# Screening of crystals of space group Cm for a given mean nearest-neighbour distance

We looked for a mean nearest-neighbour distance of 1.9507 Å, within 0.0300 Å, among 10 crystals of space group Cm. One candidate at a time was calculated with PET-OMAD-S in UPET. The mean atomic mass of each candidate is already known and is listed below.

| candidate | mean atomic mass (u) |
|---|---|
| Mg2In2CdSiO8 | 39 |
| Pt3W2Ge | 171 |
| Sc4AlInSb6 | 88 |
| ZnCd3HgSe5 | 100 |
| AlGa2InS6 | 47 |
| Ge3Sn2Te4Se | 104 |
| Hf2SiGe3N8 | 51 |
| AlIn3As4 | 84 |
| GaIn4Sb3P2 | 96 |
| YScB4N6 | 22 |

Earlier results for crystals of space group Cm show that those with a higher mean atomic mass mostly have a larger mean nearest-neighbour distance. This trend guides the choice of candidates.

1. We started with ZnCd3HgSe5, which gave 2.5594 Å.
2. To lower the result, the next candidate needed a lower mean atomic mass. Mg2In2CdSiO8, with 39 u, gave 1.9311 Å.

After two runs, Mg2In2CdSiO8 gave 1.9311 Å, which meets the target of 1.9507 Å.